Which of 14 crystals of space group Amm2 has a mean nearest-neighbour distance of 2.1701 Å, within 0.0200 Å? The mean nearest-neighbour distance is calculated one candidate at a time with SevenNet-0 in SevenNet. The table below gives the known mean atomic mass for each candidate.

| candidate | mean atomic mass (u) |
|---|---|
| RbNaTa2O6 | 56.6 |
| BaSrPb2HF7 | 64.4 |
| NbInSn2O6 | 54.1 |
| Na2TaNbO6 | 41.6 |
| La2B3C | 53.7 |
| MnFe3CoNiPt2 | 91.3 |
| BaTiO3 | 46.6 |
| KScRu2O6 | 38.2 |
| MnFe2Co2Ni7 | 57.9 |
| Al2GaBAs3N | 46.7 |
| ZrHf3S8 | 73.6 |
| Al4Sb3P | 63.0 |
| Zr3HfAl12 | 48.5 |
| Sr3ZnHF7 | 38.5 |

Earlier results for crystals of space group Amm2 show that those with a higher mean atomic mass mostly have a larger mean nearest-neighbour distance. This guides the choice. A first calculation on ZrHf3S8 gives 2.5556 Å. The value is above the target, so we pick a lower mean atomic mass. NbInSn2O6 has 54.1 u and gives 2.0161 Å. A linear estimate from the last two results gives a mean atomic mass of about 59.7 u. The closest remaining candidate is MnFe2Co2Ni7 (57.9 u), which gives 2.4487 Å. A straight line through the last two results puts the target at a mean atomic mass of about 55.5 u. Of those left, RbNaTa2O6 is nearest, with 56.6 u. It gives 2.1172 Å. Result: none found. The search rule and the data collected place the mean atomic mass of the wanted crystal between 56.6 u and 57.9 u. Every candidate not yet tried lies outside this range. The closest value was RbNaTa2O6's, at 2.1172 Å.